This entry determines the biaxial strain in the (0001) plane at which the volume per atom of GaN (wurtzite) reaches 11.204 Å³, within 0.030 Å³, using PET-OMat-S+D3(BJ) calculations in UPET. Calculations are available only at the following settings: -1.6, -0.8, 0, +0.8 and +1.6 %.

Starting at 0 % yields 11.515 Å³. The value so far is too high. Since stretching a crystal usually gives it more volume, the next setting is -1.6 %, on the side this points to. It gives 11.222 Å³. The search is complete after two runs, since the result lies within the tolerance.